We want to find the biaxial strain in the (001) plane at which HfNbC2 (P4/mmm) has a volume per atom of 12.62 Å³, give or take 0.06 Å³. The runs use PET-OMat-S in UPET. The set of settings that can be run is fixed to 0, +1.5, +3 and +4.5 %.

The first run, at 0 %, gives 11.93 Å³. The current result is too low. It is known that stretching a crystal usually gives it more volume, so the search continues with +3 %. This gives 12.51 Å³. We keep going the same way, now to +4.5 %, since the last step did not reach the target. The result is 12.81 Å³. Neither +3 % nor +4.5 % gives a result within the tolerance, although the target 12.62 Å³ lies between them and no setting sits in between. We report +3 % as the closest, with 12.51 Å³. Drawing a straight line between the two results suggests the target would be reached near +3.5 %.